Using PET-OMat-S in UPET 0.3.1, we work through 9 crystals that contain zinc, one at a time, in search of a maximum zone-centre phonon frequency without LO shift of 128 cm⁻¹ within 10 cm⁻¹. The table below collects the mean nearest-neighbour distance of every candidate from earlier calculations.

```
candidate	structure	mean nearest-neighbour distance (Å)
Mn2Zn4FePt	Pmmm	2.6569
LiCe2ZnIn2	P-6m2	2.8864
Mg3ZnSe4	Pm-3m	2.7402
MgZn4Te2Se3	R3m	2.5316
ZnNi	P4/mmm	2.5179
ZnAg2Ge	F-43m	2.8386
Zn2NiH4	Cmmm	1.6943
ZnAg	CsCl type	2.7577
ZnAl2S4	spinel	2.3741
```

The choice follows a trend from earlier results for crystals that contain zinc: where the mean nearest-neighbour distance is larger, the maximum zone-centre phonon frequency without LO shift is mostly lower. We calculate Mg3ZnSe4 first and obtain 212 cm⁻¹. Since the result is too high, the next candidate has a larger mean nearest-neighbour distance. We choose ZnAg (2.7577 Å) and obtain 144 cm⁻¹. We continue with ZnAg2Ge, whose mean nearest-neighbour distance is larger at 2.8386 Å, because the last result is too high. This yields 121 cm⁻¹. This crystal is the one the search looks for, so it ends here.